Finding the strain along a shortest lattice vector under uniaxial stress that gives Sn2SeS3 (single layer) a chosen mean nearest-neighbour distance

The aim is to find the strain along a shortest lattice vector under uniaxial stress at which Sn2SeS3 (single layer) has a mean nearest-neighbour distance of 2.572 Å, within 0.002 Å. Each run is an r2SCAN calculation in GPAW. The available settings are 0, +1.5, +3 and +6 %, and no others can be run.

The search starts at 0 %. The result is 2.590 Å. The result of the first run, taken at an end of the available settings, is too high. This leaves the settings on one side only. With +3 %, the calculation gives 2.573 Å. This result is close enough to the target, so no further run is needed.